The question addressed here is which of 14 crystals of two elements has a density of 6.109 g/cm³, within 0.500 g/cm³. The density is calculated with PET-MAD-S 1.6 in UPET 0.3.1, one candidate at a time.

The known mean atomic masses of the candidates are listed in the table below.

```
candidate         mean atomic mass (u)
Li2Au5 (C2/m)                   142.68
Si2C (Imma)                      22.73
AlPt7 (Fm-3m)                   174.07
TaAs (P-62m)                    127.94
OsSe2 (Pnnm)                    116.06
Si7C3 (R3m)                      23.26
ScSe (P6_3/mmc)                  61.96
Y2O3 (P-3m1)                     45.16
TlF (rock salt)                 111.69
ZnTe (P6_422)                    96.49
LaIn (CsCl type)                126.86
Ta2S5 (Pbam)                     74.60
ScRe2 (P6_3/mmc)                139.13
NaCl (NiAs type)                 29.22
```

In earlier results for crystals of two elements, the mean atomic mass and the density mostly rise together: a higher mean atomic mass goes with a higher density. This is used to select candidates.

1. The first candidate is TaAs, whose density comes out as 10.590 g/cm³.
2. This is too high, so a crystal with a lower mean atomic mass is taken next: Ta2S5, whose mean atomic mass is 74.60 u. It gives 4.651 g/cm³.
3. A straight line through the last two results puts the target at a mean atomic mass of about 87.69 u. ZnTe comes nearest among those left, at 96.49 u. It gives 6.172 g/cm³.

Having reached the target after three runs, the search ends with this crystal.